A crystal with a chosen effective hole mass, picked from crystals of 5 elements

Among 10 crystals of 5 elements, which one has an effective hole mass of 0.58 mₑ, within 0.06 mₑ? LAK calculations in VASP are run for one candidate at a time. Structures were relaxed with r2SCAN before these calculations.

The band gap of each candidate is known from earlier calculations. The table lists them.

```
candidate	structure	band gap (eV)
BaSrZrTiO6	Pmmm	2.9
SnH5CI3N2	Amm2	1.0
LuYTaNbO8	P2	4.1
CdHg3Pb2Te4Se2	Cm	0.9
SnP2H5CI3	Amm2	1.5
LaLuTaNbO8	P2	4.1
Cd3HgPb2Te4Se2	Cm	1.3
Pb2BiSb3S6O6	P1	0.9
BaSrTiSnO6	Pmmm	3.3
CaMg4PbS6O24	P-3	5.6
```

Among crystals of 5 elements, those with a larger band gap mostly have a larger effective hole mass. The search uses this.

BaSrTiSnO6 is calculated first. It gives 1.22 mₑ.

The result is above the target. BaSrZrTiO6 has a smaller band gap (2.9 eV) and is tried next. It gives 1.42 mₑ.

For BaSrZrTiO6, the value moved the wrong way. The band gap is not the only factor. The search goes on. Since the value lies above the target, we move to a smaller band gap and take Cd3HgPb2Te4Se2, at 1.3 eV. It yields 0.56 mₑ.

This is the crystal searched for. The search ends.